Screening crystals of space group C2 for a target density

Target: a density of 5.476 g/cm³ within 0.200 g/cm³, among 14 crystals of space group C2. Each candidate is calculated in turn with PET-OMat-S+D3(BJ) in UPET. The candidates with their known mean atomic mass:

| candidate | mean atomic mass (u) |
|---|---|
| AlGa3Ag4Te4Se4 | 93.37 |
| Si2GeO6 | 24.98 |
| Nb2ZnCdS7 | 53.46 |
| AlB5Sb3N3 | 40.69 |
| Hg6TeS5 | 124.29 |
| Na4SiCS6 | 27.03 |
| Zn2BeHgTe4 | 106.35 |
| TaNbP2 | 83.95 |
| Li6HS2I | 23.37 |
| YSc3Al2N6 | 30.15 |
| ZnCdAs2S6 | 52.00 |
| Cd6TeS5 | 80.20 |
| Zn6TeS5 | 56.68 |
| ZnIn4CdSe8 | 90.63 |

For crystals of space group C2, earlier results link a higher mean atomic mass mostly to a higher density. The choice of candidates follows this. Zn2BeHgTe4 first. Its density comes out as 6.298 g/cm³. Above the target, so a lower mean atomic mass is tried next. AlGa3Ag4Te4Se4, at 93.37 u, gives 5.679 g/cm³. Linear estimate: mean atomic mass of about 89.11 u. Closest remaining candidate ZnIn4CdSe8 (90.63 u) gives 5.452 g/cm³. ZnIn4CdSe8 meets the target with 5.452 g/cm³, after three runs.